### Screening films with (001) faces for a given ionisation energy

Here we search 9 films with (001) faces for an ionisation energy of 5.68 eV, allowing 0.10 eV. The calculations use HSE06 in VASP and treat one candidate at a time. All structures had first been relaxed with r2SCAN, and the calculations were then done on those structures. The table below summarizes the band gap of each candidate, taken from earlier calculations.

\begin{tabular}{lrrr}
\hline
candidate & crystal structure & film & band gap (eV) \\
\hline
ThGeO4(001) & I4\_1/a & 8.6 Å & 5.56 \\
InAs(001) & Pa-3 & 11.1 Å & 0.87 \\
Ta2CoO6(001) & P4\_2/mnm & 18.0 Å & 3.74 \\
ZrTiO4(001) & C2/m & 14.4 Å & 4.16 \\
ZrO2(001) & P4\_2/mnm & 8.1 Å & 4.60 \\
MgH2(001) & rutile & 4.5 Å & 4.13 \\
NaIO4(001) & I4\_1/a & 5.9 Å & 4.36 \\
CdO(001) & rock salt & 7.1 Å & 1.05 \\
GeO2(001) & P4\_12\_12 & 10.8 Å & 3.94 \\
\hline
\end{tabular}

Earlier results for films with (001) faces show that those with a larger band gap mostly have a higher ionisation energy. We use this to guide the choice of candidates.

1. The first candidate is InAs(001), and its ionisation energy comes out as 5.11 eV.
2. Since the value is too low, the next candidate should have a larger band gap. We take CdO(001), with 1.05 eV, which gives 5.65 eV.

The result lies within the tolerance, which makes this the crystal sought. No further candidates need to be checked.